# Minimum direct gap of LaYAl2O6 (R32) as a function of biaxial strain in the (0001) plane

This search looks for the biaxial strain in the (0001) plane at which the minimum direct gap of LaYAl2O6 (R32) comes to 6.74 eV, to within 0.01 eV. HSE06@PBE calculations, run in GPAW. Geometry came from a prior PBE relaxation. Runs are possible only at -1.5, -0.75, 0, +0.75 and +1.5 %.

Run 1: 0 %, result 6.72 eV. Too low, and the direction is not yet known. Second run at −1.5 %: 6.62 eV. The result moved away from the target, so +0.75 %, on the other side, is next: 6.74 eV. That meets the target of 6.74 eV within tolerance. Search closed after three runs.